Among 10 crystals with the spinel structure that contain oxygen, we seek one whose formation energy is -2.2106 eV/atom, to within 0.0400 eV/atom. Each candidate is calculated in turn with HSE06, using VASP 6.6.1. Earlier calculations provide the volume per atom for every candidate. These values are collected below.

```
candidate  volume per atom (Å³)
CaIn2O4                    14.3
MgGa2O4                    10.4
Ag2MoO4                    14.8
Li2MoO4                    10.7
K2MoO4                     17.8
MgAl2O4                     9.4
In2CdO4                    14.0
Au2MoO4                    15.2
MgIn2O4                    12.8
Ag2WO4                     15.0
```

For crystals with the spinel structure that contain oxygen, earlier results indicate that the formation energy is mostly higher where the volume per atom is larger. The choice of candidate is guided accordingly.

We begin with MgAl2O4, for which the calculation gives -3.1488 eV/atom.

Since the value is too low, the next candidate should have a larger volume per atom. We choose MgIn2O4 (12.8 Å³), which gives -1.9768 eV/atom.

Too high a value calls for a smaller volume per atom. The next candidate is Li2MoO4, at 10.7 Å³, and it yields -2.1865 eV/atom.

This crystal is therefore the one sought, and the search ends here.